We want the share of Te replaced by Se at which FeTe2 (Pnnm) has a lattice parameter b of 6.0794 Å, within 0.0200 Å. To find it, runs are made with r2SCAN in VASP. Calculations can be run only at the following settings: 0, 25, 50, 75 and 100 %.

At 100 %, the starting point, the result is 5.7588 Å. With the first run already at an end of the range and its value too low, there was just one direction left to go. Moving that way to 50 % gave 6.0135 Å.

We are closer but not yet there. A run further on, at 25 %, yields 6.1296 Å. The search ends without a setting that fits. Between 25 % and 50 %, which sit next to each other among the available settings, the results bracket 6.0794 Å but both miss the tolerance. The nearer one is 25 %, giving 6.1296 Å, and a straight-line estimate places the target at about 36 %.